Using PBEsol in the unnamed plane-wave code, we calculate the maximum atomic spin moment of 10 crystals that contain neodymium one at a time until one comes to 3.188 μB, within 0.100 μB.

The following table summarises what earlier calculations tell us about the volume per atom of each candidate.

| candidate | structure | volume per atom (Å³) |
|---|---|---|
| LaNd3S4 | Pm-3m | 23.30 |
| Nd2MnO4 | Fmmm | 12.59 |
| Nd2NiO4 | Fmmm | 12.23 |
| NdSmZn2 | Heusler | 23.54 |
| NdGa3 | Cu3Au type | 19.28 |
| NdSm | NiAs type | 32.24 |
| PaBa2NdO6 | Fm-3m | 17.43 |
| NdAl2BO6 | R32 | 9.68 |
| Nd2SeO2 | P-3m1 | 18.39 |
| Li2NdSm | Heusler | 28.02 |

For crystals that contain neodymium, earlier results suggest that the maximum atomic spin moment is mostly larger where the volume per atom is larger. We let this guide the search.

NdAl2BO6 goes first, with a maximum atomic spin moment of 2.796 μB.

To bring the result up, we choose Nd2NiO4, whose volume per atom is larger at 12.23 Å³. The calculation gives 2.913 μB.

A straight line through the last two results puts the target at a volume per atom of about 18.22 Å³. Of the candidates left, Nd2SeO2 comes nearest (18.39 Å³), and it gives 2.874 μB.

Nd2SeO2 takes us further from the target, which the rule of thumb does not predict. The volume per atom alone does not decide the outcome, so the search goes on. To bring the result up, we choose NdGa3, whose volume per atom is larger at 19.28 Å³. The calculation gives 3.178 μB.

With this result inside the tolerance, the search has found its crystal after four runs.